This search looks for the strain along [001] under uniaxial stress that brings the uniaxial stress of ZnCd2Te3 (Cm) to 0.19 GPa. A deviation of up to 0.04 GPa is accepted. All runs use BLYP+D3 in SIESTA. The set of possible settings was limited to -1, -0.5, +0.5 and +1 %.

At +1 %, the calculation yields 0.37 GPa. The result so far is too high. It is known that more stretching needs more tensile stress. The next run therefore uses +0.5 %. It gives 0.18 GPa. This value meets the target of 0.19 GPa within the tolerance. The search is complete. An interpolation between the runs places an exact value of 0.19 GPa near +0.526 %.